Calculations with PET-OMat-S in UPET 0.3.1 are used to determine the strain along [001] under uniaxial stress at which GaAlN2 (P4/mmm) has a minimum optical phonon frequency of 216.26 cm⁻¹, to within 0.80 cm⁻¹. It should be kept in mind that the calculations were restricted to -3, -2, -1 and 0 %.

A first calculation at 0 % gives a value of 218.89 cm⁻¹. With the extreme setting already giving too high a value, the search can only proceed in one direction. The next run therefore uses -1 %, and the value it gives is 216.81 cm⁻¹. The value falls within the tolerance, and the search stops here, having used two runs.